Using GPAW with PBEsol, the maximum gap near the Fermi level is calculated for candidates from 15 aluminium-doped crystals, one at a time, until one reaches 1.26 eV within 0.10 eV. The distance to the site's neighbours of each candidate is known from earlier calculations and is listed below.

```
candidate	crystal structure	defect	mean distance to neighbours (Å)
ZnCu2GeSe4	I-4	Al-doped, cell of 32 atoms	2.43
LiC	Immm	Al-doped, cell of 32 atoms	1.86
HfSiC2	R3m	Al-doped, cell of 28 atoms	2.11
Si3GeO8	C2	Al-doped, cell of 24 atoms	1.75
SnC	zinc blende	Al-doped, cell of 32 atoms	2.05
In2HgSe4	I-4	Al-doped, cell of 35 atoms	2.43
ZnCdSeS	Pmm2	Al-doped, cell of 32 atoms	2.37
Si2Ge	P3m1	Al-doped, cell of 24 atoms	2.43
SiC	zinc blende	Al-doped, cell of 32 atoms	1.99
SiGe2	Imma	Al-doped, cell of 30 atoms	2.45
Mg3Zn2O5	R-3m	Al-doped, cell of 40 atoms	1.98
BeGeP2	I-42d	Al-doped, cell of 32 atoms	2.33
K2CdSe2O6	R-3m	Al-doped, cell of 44 atoms	1.70
Ge2SiN4	Pm	Al-doped, cell of 28 atoms	1.83
SiGe3O8	C2/m	Al-doped, cell of 36 atoms	1.90
```

Earlier results for aluminium-doped crystals show that those with a larger distance to the site's neighbours mostly have a smaller maximum gap near the Fermi level, and this guides the choice of candidates.

The search starts with Al-doped SnC, which gives 0.97 eV.

This is too low, so a crystal with a smaller distance to the site's neighbours comes next: Al-doped SiC, whose distance to the site's neighbours is 1.99 Å. It gives 1.24 eV.

This is the crystal that was sought, and the search ends here.